At which strain along [001] under uniaxial stress does the volume per atom of NaLaTi2O6 (I-42m) reach 11.749 Å³, within 0.005 Å³? SevenNet-0 calculations in SevenNet are used to find out. Runs are available only at -2.25, -1.5, -0.75 and 0 %.

At −2.25 %, the starting point, the result is 11.681 Å³.

Because stretching a crystal usually gives it more volume, a value that is too low calls for a move toward −0.75 %. That run gives 11.747 Å³. The result matches the target of 11.749 Å³ within the tolerance, so the search stops after two runs.